The aim here is to find the biaxial strain in the (0001) plane at which GaN (wurtzite) has a minimum direct gap of 3.07 eV, give or take 0.02 eV. Each run uses HSE06@PBE in GPAW. The structures used here had been relaxed beforehand with a different method, PBEsol. For this, the options are 0, +1, +2 and +3 %, with nothing outside that list.

First up is +3 %, giving 2.77 eV. Run one used an extreme setting, and its value was too low. That leaves settings on one side only, and +2 % comes next, giving 2.92 eV. The last two runs, joined by a straight line, suggest about +1.0 %. At +1 %, the nearest setting on offer, the result is 3.08 eV. That falls within tolerance, which finishes the search in three runs.